Which of 11 crystals of space group Pm has a bulk modulus of 60.12 GPa, within 5.00 GPa? To find out, I calculated the bulk modulus with PET-OMAD-S in UPET for one candidate after another. Here are the candidates with their mean nearest-neighbour distance, as found in earlier calculations:

```
candidate   mean nearest-neighbour distance (Å)
SiGe3Sn2N8                                1.837
Al3InSb3As                                2.594
AlGaAsP                                   2.382
Ag6AsPS8                                  2.268
Al2Ga2PN3                                 1.968
ZnCd2Te3                                  2.707
HfTi3Si3Ge                                2.513
PdPt3Si4                                  2.420
Si3Sn4C                                   2.288
Si3Ge3Sn2                                 2.447
Ba3SrBr2N2                                2.852
```

Earlier results show that, among crystals of space group Pm, a larger mean nearest-neighbour distance mostly goes with a lower bulk modulus. This guided which candidate I tried next.

The search began with SiGe3Sn2N8, which gave a bulk modulus of 157.69 GPa. Too high. I picked AlGaAsP next, with a larger mean nearest-neighbour distance of 2.382 Å, and obtained 72.83 GPa. Following a straight line through the last two results leads to a mean nearest-neighbour distance of about 2.464 Å. I ran Si3Ge3Sn2, the nearest remaining candidate at 2.447 Å, and obtained 62.14 GPa. Si3Ge3Sn2 gives 62.14 GPa, close enough to 60.12 GPa. In total I needed three runs.